## Tuning the c-axis lattice thermal conductivity at 300 K of AlN (wurtzite) by pressure

Calculations with PBEsol in VASP 6.6.1 are used to find a suitable pressure for AlN (wurtzite). The target is a c-axis lattice thermal conductivity at 300 K of 332 W/(m K). The tolerance is 3 W/(m K). Only the settings 0, 1.5, 3, 4.5 and 6 GPa are available for runs.

The starting setting is 0 GPa. The calculated value there is 288 W/(m K). The first run used the setting at one end of the range, and its value is too low. Only settings on one side of it remain. The next run uses 3 GPa. It gives 318 W/(m K). The linear estimate through the two latest points is 4.4 GPa. Rounded to an available setting, this is 4.5 GPa. The calculation there gives 333 W/(m K). The result is close enough to the target. The search finishes after three runs.

All runs from this workflow are collected in the following table. They appear in the order of execution.

```
pressure (GPa)	c-axis lattice thermal conductivity at 300 K (W/(m K))
0	288
3	318
4.5	333
```